For PbTiO3 (P4mm), the pressure is varied until the lattice parameter c is 3.943 Å within 0.020 Å. All runs use r2SCAN in VASP 6.6.1. The settings open to calculation are 0, 4, 8 and 12 GPa, and no others.

First run at 12 GPa: 3.900 Å. The value so far is too low. Since pressure usually shortens the lattice parameters, the next run uses 8 GPa, which gives 3.954 Å. This meets the target within the tolerance. The search ends after two runs. By interpolation, exactly 3.943 Å corresponds to about 8.81 GPa.